The goal is a minimum direct gap of 1.006 eV for GaInP2 (P-4m2), give or take 0.006 eV. The question is what biaxial strain in the (001) plane gets there. We use PBE calculations in GPAW to find out. The atom positions and cell shapes come from an earlier relaxation with PBEsol. Runs were possible at a fixed set of settings only. These were 0, +0.8, +1.6 and +2.4 %.

The search begins at 0 %, with a result of 1.043 eV. The first run sat at one end of the range of settings, and its value was too high. That leaves only settings on one side. The next run uses +1.6 %. It gives 0.970 eV. Fitting a straight line to the last two runs gives about +0.81 %. So the next run is at +0.8 %. It gives 1.008 eV. The value is within the tolerance. No further runs are needed.